Finding the right pressure for a target maximum zone-centre phonon frequency without LO shift in H2C3S2 (P2_1/c)

For H2C3S2 (P2_1/c), I searched for the pressure that sets its maximum zone-centre phonon frequency without LO shift to 3152 cm⁻¹, within 2 cm⁻¹, using rVV10 in the unnamed code. I could only run the calculations at 0, 1.5, 3, 4.5 and 6 GPa, so the answer has to come from those settings.

I started at 4.5 GPa and got 3172 cm⁻¹. Too high, but a single run does not show which way the value moves. A second run at 3 GPa gives 3162 cm⁻¹. Fitting a straight line to the last two runs points to about 1.5 GPa. The nearest setting, 1.5 GPa, gives 3151 cm⁻¹. This is within the tolerance, so the search is over.

The following table collects each of the runs mentioned so far, from first to last.

| pressure (GPa) | max. phonon at Γ, no LO shift (cm⁻¹) |
|---|---|
| 4.5 | 3172 |
| 3 | 3162 |
| 1.5 | 3151 |